Finding the biaxial strain in the (111) plane at which SrTiO3 (cubic perovskite) reaches a given density

The question is at which biaxial strain in the (111) plane the density of SrTiO3 (cubic perovskite) reaches 5.059 g/cm³, within 0.008 g/cm³. I answered it with PBEsol calculations in SIESTA. We can only run the calculations at -0.75, 0, +0.75 and +1.5 %.

Run one, at 0 %: 5.169 g/cm³. The value so far is too high. Since stretching a crystal usually lowers its density, the next run was +0.75 %, which gave 5.116 g/cm³.

A linear estimate through the last two runs gives about +1.56 %. +1.5 % is the nearest setting there, with 5.062 g/cm³. This lies within the tolerance of the target, which ends the search.

Below is each run mentioned so far, in the sequence in which it was carried out.

| strain (%) | density (g/cm³) |
|---|---|
| 0 | 5.169 |
| 0.75 | 5.116 |
| 1.5 | 5.062 |